**The biaxial strain in the (001) plane required for a set density in Ba3Ge4 (Cmmm)**

Which biaxial strain in the (001) plane gives Ba3Ge4 (Cmmm) a density of 5.39 g/cm³, to within 0.01 g/cm³? Calculations with PET-MAD-S 1.6 in UPET 0.3.1 are used to find out. Consider only -1.5, -1, -0.5 and 0 %, since runs at any other setting are not possible here.

At 0 %, the calculation yields 5.32 g/cm³.

With the value too low, the next setting is chosen on the side indicated by the fact that stretching a crystal usually lowers its density. This is −1 %, and the result is 5.37 g/cm³.

The line through the two most recent results meets the target at roughly −1.40 %. Rounded to an available setting, this is −1.5 %, giving 5.40 g/cm³.

This lies within the tolerance, and the search ends.

The following table lists each run in turn, from first to last.

```json
[
  {"strain (%)": 0, "density (g/cm³)": 5.32},
  {"strain (%)": -1, "density (g/cm³)": 5.37},
  {"strain (%)": -1.5, "density (g/cm³)": 5.40}
]
```